**Screening crystals of space group P-3m1 that contain gallium by product of resistivity and mean free path**

We set out to find which of 8 crystals of space group P-3m1 that contain gallium has a product of resistivity and mean free path of 13.6 ×10⁻¹⁶ Ω m², within 0.2 ×10⁻¹⁶ Ω m², calculating the product of resistivity and mean free path with PBEsol in the unnamed plane-wave code for one candidate at a time.

The volume per atom of each candidate is known from earlier calculations and is listed in the table below.

| candidate | volume per atom (Å³) |
|---|---|
| Ga3Ni2 | 13.499 |
| CaAl2Ga2 | 21.899 |
| GaAg3 | 16.542 |
| Ga3Ag2 | 18.296 |
| Ga3Pt2 | 16.277 |
| LaAl2Ga2 | 22.319 |
| AlGa2Co2 | 13.239 |
| SrAl2Ga2 | 23.475 |

Since earlier work on crystals of space group P-3m1 that contain gallium found that a larger volume per atom usually accompanies a larger product of resistivity and mean free path, the candidates were chosen with this in mind.

1. Our starting point was GaAg3, for which the calculation gave 8.8 ×10⁻¹⁶ Ω m².
2. With the value below the target, we moved to LaAl2Ga2, whose volume per atom of 22.319 Å³ is larger, and found 14.9 ×10⁻¹⁶ Ω m².
3. Drawing a straight line through the two most recent results points to a volume per atom of roughly 21.088 Å³. Among the candidates left, CaAl2Ga2 lies closest, at 21.899 Å³, and its calculation returned 13.7 ×10⁻¹⁶ Ω m².

With this result the sought crystal had been found, and no further candidates were examined.